Among 9 crystals that contain aluminium, a crystal with a minimum direct gap of 1.308 eV within 0.100 eV is sought. The minimum direct gap is obtained for one candidate after another from PBEsol calculations in CP2K. All crystal structures had been relaxed with r2SCAN before the present calculations were made. The mean atomic mass of each candidate is already known and is listed below.

| candidate | structure | mean atomic mass (u) |
|---|---|---|
| Al3InSb3As | Cm | 79.50 |
| ScAlGa2N4 | Pm | 33.43 |
| Al2In3As5 | R3m | 77.30 |
| Al2GaAs2P | P3m1 | 50.75 |
| BaAl2SnO6 | I-42m | 40.60 |
| AlGa3SbAs3 | Amm2 | 72.83 |
| SrZrAl2O6 | R32 | 32.88 |
| LuAlO3 | R-3c | 49.99 |
| ZnAl2SnN4 | Pm | 36.76 |

For crystals that contain aluminium, earlier results indicate that the minimum direct gap is mostly smaller where the mean atomic mass is higher. This trend is used to select the next candidate.

For AlGa3SbAs3, the first candidate, the calculated minimum direct gap is 0.154 eV.

To raise the result, the next crystal has a lower mean atomic mass: Al2GaAs2P, at 50.75 u. Its calculation gives 1.294 eV.

This crystal meets the target of 1.308 eV within the tolerance and is the one sought.